### Minimum direct gap across crystals of space group I-4

Goal: find, among 14 crystals of space group I-4, a crystal whose minimum direct gap is 6.956 eV within 0.200 eV. Calculations use LDA in GPAW, one candidate at a time. For the structures, a prior PBEsol relaxation was used. Known mean atomic mass for all candidates:

```
candidate	mean atomic mass (u)
GaInCdTe4	115
LiSiBO4	16
Ga2HgS4	67
ZnGa2S4	48
KLi3H8N4	8
BeSO4	18
LiSiBSe4	52
TiSi5N8	21
LiSiBS4	25
HfC5N8	25
GaNO4	25
Hf2SiGeO8	49
Ga2CdS4	54
ZnAl2Se4	62
```

Within crystals of space group I-4, earlier results mostly pair a higher mean atomic mass with a smaller minimum direct gap. The selection follows this.

Starting with Hf2SiGeO8, the result is 4.576 eV.

Since this falls short, a candidate with a lower mean atomic mass is chosen: LiSiBO4 (16 u), which returns 6.970 eV.

This is the crystal we were looking for, so the search stops here.